The electronic permittivity of Ga2S3 (Cc) depends on the biaxial strain in the (001) plane. The setting at which it reaches 6.176, within 0.020, is located here by calculations with PBEsol in the unnamed code. Only the settings -1.2, 0, +1.2 and +2.4 % are accessible to calculation.

Starting at 0 %, one obtains 6.292.

Being too high, this value calls for a second run, since the direction of change cannot be inferred from one result. At +1.2 % the value is 6.176. It agrees with the target of 6.176 within the tolerance, which concludes the search.